# Selecting from crystals of three elements by formation energy

Using optB88-vdW in SIESTA, candidates from 13 crystals of three elements are calculated one after another to find a formation energy of -2.91 eV/atom, within 0.10 eV/atom. Listed below is the mean nearest-neighbour distance of every candidate, as obtained in earlier calculations.

| candidate | structure | mean nearest-neighbour distance (Å) |
|---|---|---|
| TiCoSi | P-62m | 2.423 |
| ZnAg2Au | Pmm2 | 2.834 |
| WTeSe | P-6m2 | 2.672 |
| SrYPb6 | Fm-3m | 3.519 |
| Sn2SeS | R-3m | 2.988 |
| ZnSnSe2 | Imma | 2.671 |
| Hf2GeN4 | Pm | 1.966 |
| ZnHgSe2 | P3m1 | 2.528 |
| Ag2Pd3Sn | C2/m | 2.793 |
| HfCoB | P-62m | 2.328 |
| Ta5WC6 | C2/m | 2.228 |
| TiWO5 | I4mm | 1.859 |
| ZrSiO4 | P-3m1 | 1.763 |

The choice draws on earlier results for crystals of three elements: those with a larger mean nearest-neighbour distance mostly show a higher formation energy.

1. Starting with ZnAg2Au, the calculation gives -0.10 eV/atom.
2. Since the result is above the target, the next candidate has a smaller mean nearest-neighbour distance. The choice is ZrSiO4 (1.763 Å), which gives -2.91 eV/atom.

Its value matches the target of -2.91 eV/atom within the tolerance, so the search ends here.